The task: find, among 11 crystals of space group P4/mmm that contain silver, a crystal whose density equals 7.26 g/cm³ to within 0.20 g/cm³. r2SCAN calculations in VASP 6.6.1 handle one candidate at a time. We start from the known mean atomic mass of all candidates:

| candidate | mean atomic mass (u) |
|---|---|
| La2CuAg | 112.31 |
| InAg | 111.34 |
| Al4Ni3Ag | 48.98 |
| CdAg | 110.14 |
| Cu2AgAuSn2 | 111.56 |
| InAgRe2 | 148.78 |
| TiAl2Ag | 52.43 |
| LiAlAg2 | 62.42 |
| Al6CoAg4Pt | 70.62 |
| NbAg | 100.39 |
| LiIn2Ag | 86.11 |

Earlier results for crystals of space group P4/mmm that contain silver show that those with a higher mean atomic mass mostly have a higher density. We use this to guide the choice. Al4Ni3Ag comes first. Its density is 6.36 g/cm³. The result falls short of the target. Next comes LiAlAg2, whose mean atomic mass is higher at 62.42 u, and it yields 6.71 g/cm³. A linear estimate from the last two results suggests a mean atomic mass of roughly 83.54 u. The closest remaining candidate is LiIn2Ag (86.11 u), which yields 7.17 g/cm³. With this the target 7.26 g/cm³ is reached, and this crystal is our answer. The search uses three runs.